## Looking for a target formation energy among crystals of space group Cm that contain carbon

The question here is which of 10 crystals of space group Cm that contain carbon has a formation energy of -0.55 eV/atom, within 0.04 eV/atom. We calculate the formation energy for one candidate at a time with MACE-MPA-0 in MACE.

For each candidate, the volume per atom is already known from earlier calculations:

| candidate | volume per atom (Å³) |
|---|---|
| Si3Ge3SnC | 19.70 |
| ZrTa3WC5 | 11.35 |
| Hf2Ta3CrC6 | 11.22 |
| TaNbC2 | 11.73 |
| Hf2Ta3MoC6 | 11.48 |
| Hf2Ta3WC6 | 11.44 |
| Ta3Si4Ge2C5 | 12.63 |
| Si2GeSnC | 18.43 |
| Si5Ge2Sn2C | 21.22 |
| Ti5GeSnC5 | 11.83 |

To choose among the candidates, we lean on earlier results for crystals of space group Cm that contain carbon. In those, a larger volume per atom mostly came with a higher formation energy. First up is Si2GeSnC, with a formation energy of 0.30 eV/atom. To bring the value down, we choose a crystal with a smaller volume per atom, namely ZrTa3WC5 (11.35 Å³). The result is -0.58 eV/atom. The result falls inside the tolerance, so this crystal is the one we were after.